The task is to determine the pressure that brings the minimum direct gap of SnO (Cmce) to 1.808 eV within 0.020 eV. All runs use r2SCAN+D3(BJ) in VASP 6.6.1. Only the settings 0, 2, 4 and 6 GPa can be run.

Starting at 2 GPa, the calculation gives 1.911 eV. Since the result exceeds the target and a single point gives no direction, a probe at 0 GPa follows. It returns 2.056 eV. From a straight line through the two latest results, the target falls at roughly 3.4 GPa. The closest available setting is 4 GPa. It yields 1.811 eV. The target of 1.808 eV is met within tolerance, and the search stops here.